The pressure is sought at which the lattice parameter c of C4S3N5 (P-1) comes to 9.80 Å, within 0.03 Å. The lattice parameter c is calculated with HSE06+D3(BJ) in the unnamed plane-wave code. The admissible settings are 0, 1, 2 and 4 GPa, and no others.

First result, at 0 GPa, is 9.99 Å. Result so far: too high. Known relation: pressure usually shortens the lattice parameters. Next setting accordingly: 1 GPa. Value: 9.79 Å. The target is 9.80 Å, and this result is within the tolerance. Total: two runs.